Which of these 11 crystals of three elements comes to a band gap of 2.81 eV within 0.10 eV? Candidates are taken one at a time, with HSE06 calculations in VASP. Values of formation energy already calculated for the candidates:

| candidate | formation energy (eV/atom) |
|---|---|
| Co2RuMo (P4/mmm) | 0.38 |
| CuAsN2 (I-42d) | 0.38 |
| Mg2CdSe3 (Cc) | -1.20 |
| Ge4Te3Se (Pm) | -0.08 |
| CuScO2 (R-3m) | -2.58 |
| BaSnF6 (R-3m) | -3.22 |
| CaIn2O4 (spinel) | -2.09 |
| CdSn4Se5 (I4/m) | -0.43 |
| SrTiO3 (I4/mcm) | -3.32 |
| YAgO2 (P6_3/mmc) | -2.43 |
| TaZn2N3 (Cmc2_1) | -0.61 |

The choice is steered by earlier results for crystals of three elements, in which formation energy and band gap mostly move in opposite directions, a higher formation energy going with a smaller band gap.

Starting with CuAsN2: 1.61 eV. The value falls short, so we pick CdSn4Se5, with a lower formation energy of -0.43 eV/atom. Result: 0.36 eV. CdSn4Se5 went the wrong way, contrary to the rule of thumb. Clearly formation energy does not settle the matter on its own, and we carry on. As the result is below the target, the next candidate should have a lower formation energy. YAgO2, at -2.43 eV/atom, comes out at 3.87 eV. The last two results, joined by a straight line, point to a formation energy of about -1.83 eV/atom. Running CaIn2O4 (-2.09 eV/atom), the nearest remaining, gives 3.56 eV. By a linear estimate the target sits at a formation energy of about -1.27 eV/atom, so the next candidate is Mg2CdSe3, with -1.20 eV/atom, the nearest of those left. Result: 2.85 eV. That is the one. Five runs in all.